### Finding a crystal with the wanted band gap among crystals that contain indium

The question is which of 10 crystals that contain indium has a band gap of 1.562 eV, within 0.100 eV. I calculated candidates one at a time using MS2 in VASP 6.6.1. I used structures that had already been relaxed with r2SCAN.

For each candidate the mean atomic mass is already known and given here.

| candidate | mean atomic mass (u) |
|---|---|
| In2SnTe (I-42d) | 119 |
| Ga2InSb2As (I-4m2) | 95 |
| In2SbAs (P3m1) | 107 |
| In4Br7 (R-3m) | 93 |
| AlGaIn6N8 (Cm) | 56 |
| InPO4 (P3_121) | 35 |
| AlGaIn2Sb4 (P-4m2) | 102 |
| In2SbN (R3m) | 91 |
| La2AlInO6 (R-3) | 52 |
| MgIn2Se4 (I-42m) | 81 |

I chose the next candidate using a trend from earlier results for crystals that contain indium: where the mean atomic mass is higher, the band gap is mostly smaller.

For In2SbAs, the first one I calculated, the band gap is 0.000 eV.

To bring the value up I chose MgIn2Se4, with a lower mean atomic mass (81 u). It gives 1.509 eV.

That matches the target of 1.562 eV within the tolerance, so this crystal is the one, found after two runs.